# Finding the pressure that gives CoPtO2 (R-3m) a wanted mean nearest-neighbour distance

The task in this entry is to find the pressure at which the mean nearest-neighbour distance of CoPtO2 (R-3m) comes to 1.909 Å, with a tolerance of 0.001 Å. I use PBEsol in the unnamed code. Calculations can be done at 0, 1.5, 3 and 4.5 GPa and at no other settings.

I start at 0 GPa and obtain 1.913 Å.

I next try 1.5 GPa, because the current value is too high and pressure usually brings the atoms closer together. The run gives 1.909 Å. The result falls inside the tolerance, and I stop the search at this point.